# Control of formation energy in TaGe2 (P6_222) by share of Ta replaced by Nb

At which share of Ta replaced by Nb does the formation energy of TaGe2 (P6_222) reach -0.458 eV/atom, within 0.006 eV/atom? This is answered by calculations with PBEsol in GPAW 26.7.0. For this question, the available settings are 0, 33.3, 66.7 and 100 % only.

Starting at 66.7 %, the calculation gives -0.419 eV/atom. The value is too high. To learn which way it moves, a second run is made at 0 %, and the result is -0.332 eV/atom.

From a linear estimate based on the last two runs, the target should be reached at roughly 97 %. The nearest available setting is 100 %, so the next run is made there. It gives -0.460 eV/atom. Since this value is within the tolerance, no further run is needed. In total, the search took three runs.